Which of 11 crystals that contain gallium has a band gap of 1.631 eV, within 0.060 eV? The band gap is calculated for one candidate at a time with PBE+D3(BJ) in GPAW. The mean nearest-neighbour distance of each candidate, known from earlier calculations, is listed below.

```
candidate	mean nearest-neighbour distance (Å)
GaAuS2 (P-6m2)	2.384
Al5Ga3Te2Se3S3 (P3m1)	2.463
Al6Ga2Te2Se3S3 (P3m1)	2.458
Ga2Te2ICl (P2/m)	2.487
Ga7InTe3Se5 (P3m1)	2.531
Al2Ga3As3P2 (Cm)	2.395
GaAgTeSe (P-6m2)	2.534
AlGa3P4 (Pmm2)	2.367
AlGaInSb3 (P3m1)	2.684
GaHgSeS (P3m1)	2.496
Ga3TeSe2 (Cm)	2.494
```

The choice is guided by earlier results for crystals that contain gallium, in which the band gap is mostly smaller where the mean nearest-neighbour distance is larger. Starting with Al2Ga3As3P2, the result is 1.446 eV. To raise the result, AlGa3P4, with a smaller mean nearest-neighbour distance of 2.367 Å, is calculated next: 1.649 eV. This crystal meets the criterion, and the search concludes after two runs.